Among 9 sheets that contain selenium, the one with a band gap of 1.3 eV, within 0.1 eV, was sought by calculating one candidate after another with r2SCAN+D3(BJ) in VASP. For each candidate, the mean nearest-neighbour distance is already known from previous calculations and is shown below.

```
candidate            form  mean nearest-neighbour distance (Å)
TiSnSe3S     single layer                               2.5321
ZrPt2Te3Se3  single layer                               2.5916
TiPt2Se4S2       2 layers                               2.4372
Mo2SeS3      single layer                               2.4201
W3MoSeS7         2 layers                               2.4129
HgSnSe2          3 layers                               2.6752
ZrTaSe2S2        2 layers                               2.5299
Mo2Se3S      single layer                               2.4641
ZrHf3Se3S5       2 layers                               2.5692
```

For sheets that contain selenium, previous results indicate that the band gap is mostly smaller when the mean nearest-neighbour distance is larger, and the search made use of this.

The search begins with TiSnSe3S, which gives a band gap of 0.0 eV. To raise the value, the search moves to a smaller mean nearest-neighbour distance and takes W3MoSeS7 (2.4129 Å), which gives 1.3 eV. This is the crystal the search was looking for, so no further candidates were examined.